## Which biaxial strain in the (001) plane gives LaCuSO (P4/nmm) the wanted mean nearest-neighbour distance

Here is how I found the biaxial strain in the (001) plane at which LaCuSO (P4/nmm) has a mean nearest-neighbour distance of 2.3478 Å, to within 0.0010 Å. All runs were done with PBEsol in VASP. I should add that I can only run the calculations at -2, -1, 0, +1 and +2 % and at nothing in between.

To begin with I tried 0 %, which gave 2.3599 Å.

Since the value was too high and stretching a crystal usually moves its atoms apart, the sensible next step was -1 %. It gave 2.3536 Å.

On a straight line through the previous two points the target falls at about -1.9 %. Taking the nearest setting, -2 %, gave 2.3473 Å.

Since this lies within the tolerance, the search was complete after three runs.